Question: at which pressure does the density of states near the Fermi level of BaFe2As2 (I4/mmm) reach 0.609 states/eV per atom, within 0.007 states/eV per atom? Answered by calculations with PBEsol in Quantum ESPRESSO 7.5. Only the following settings are open for runs: 0, 5, 10 and 20 GPa.

At 0 GPa the first run gives 0.641 states/eV per atom. The starting setting was the end of the available range, and its value was too high. The search can move in one direction only. Next: 5 GPa, giving 0.610 states/eV per atom. That meets the target 0.609 states/eV per atom within tolerance. Search stopped after two runs.